**Reaching a target mean nearest-neighbour distance in Ga2In2As3P (C2) through the share of As replaced by Sb**

To find the share of As replaced by Sb at which Ga2In2As3P (C2) has a mean nearest-neighbour distance of 2.47 Å (within 0.01 Å), I ran PET-MAD-S 1.6+D3(BJ) calculations in UPET 0.3.1. The set of possible settings is fixed: 0, 33.3, 66.7 and 100 %.

The first run is at 66.7 % and gives 2.50 Å. The value is above the target. With a single point the direction is unknown, so I tried 100 % next, which gives 2.53 Å. The straight line through the two most recent points crosses the target at about 33 %. Running at 33.3 %, the nearest option, gives 2.47 Å. That is within the tolerance, so the search stops here.

Below is each run in turn, in the same order as in the text above.

| share replaced (%) | mean nearest-neighbour distance (Å) |
|---|---|
| 66.7 | 2.50 |
| 100 | 2.53 |
| 33.3 | 2.47 |